**Screening films with (010) faces by surface energy**

The target is a surface energy of 0.97 J/m², within 0.01 J/m², among 10 films with (010) faces. Each candidate's surface energy is calculated in turn with Stillinger-Weber in LAMMPS 22 Jul 2025. Earlier calculations already give the mean nearest-neighbour distance of every candidate. They are listed below.

```
candidate        crystal structure    film  mean nearest-neighbour distance (Å)
Cd3Se2S(010)                  Imm2   6.4 Å                               2.5621
Zn5Te2SeS2(010)               Imm2   8.2 Å                               2.4583
ZnCdHg2S4(010)                  Cm  10.3 Å                               2.4398
Cd2SeS(010)                 Pmc2_1  14.6 Å                               2.5523
Zn6Se5S(010)                    Cm  12.1 Å                               2.4141
Hg3SeS2(010)                    Cm  19.0 Å                               2.5516
Cd3SeS2(010)                  Imm2  12.6 Å                               2.5415
ZnCd3Se2S2(010)                 Cm  10.4 Å                               2.4696
ZnCdSeS(010)                Pmc2_1  21.1 Å                               2.4441
Cd3TeSeS(010)                 Imm2   8.8 Å                               2.6094
```

In earlier results for films with (010) faces, the surface energy was mostly lower where the mean nearest-neighbour distance was larger. I took this as the guide for the search.

I started with Cd3TeSeS(010). Its surface energy comes out as 0.72 J/m². Below the target. Zn5Te2SeS2(010) has a smaller mean nearest-neighbour distance, 2.4583 Å, and gives 0.87 J/m². Too low. I moved to a smaller mean nearest-neighbour distance with Zn6Se5S(010) (2.4141 Å), which gives 0.96 J/m². This is the crystal I was looking for, so the search ends here.